The question is which of 13 crystals that contain selenium has a formation energy of −0.38 eV/atom, within 0.02 eV/atom. The formation energy is calculated with PET-MAD-S 1.6 in UPET 0.3.1, one candidate at a time. The mean atomic mass of each candidate is already known and listed below.

```
candidate     structure  mean atomic mass (u)
AlGaAg2Se4          I-4                    79
Sn2SeS             R-3m                    87
Zn3Cd4Te6Se         R3m                   106
Zn6Te5Se           Cmmm                    92
ZrCdAu6Se6           R3                   133
Sc4Te2Se           R-3m                    73
Zn3Hg3Se2S4        P3m1                    90
Be4HgSe4S          Imm2                    58
Ge2Pb2TeSe2S     P4/mmm                   110
Cd4PbSe5           Imm2                   105
Zn3Cd2Te4Se        Imm2                   101
Cd2SeS               Cm                    84
CdSe2              Pa-3                    90
```

The choice is guided by earlier results for crystals that contain selenium: in these, a higher mean atomic mass mostly comes with a higher formation energy.

First, Cd2SeS is calculated, giving a formation energy of −0.80 eV/atom. Since the result falls short of the target, the next choice is Ge2Pb2TeSe2S, whose mean atomic mass of 110 u is higher. It yields −0.27 eV/atom. From a linear estimate, the target should correspond to a mean atomic mass of about 105 u. Next is Cd4PbSe5, whose mean atomic mass of 105 u is nearest to that, giving −0.68 eV/atom. The last two results, taken along a straight line, suggest a mean atomic mass of roughly 109 u. Among the candidates left, Zn3Cd4Te6Se with 106 u is the closest match and gives −0.59 eV/atom. After four runs, the search stops short of its aim. The accumulated results and the guiding rule place the mean atomic mass of the wanted crystal between 106 u and 110 u. None of the remaining candidates lies in that interval, and the nearest value obtained was −0.27 eV/atom, for Ge2Pb2TeSe2S.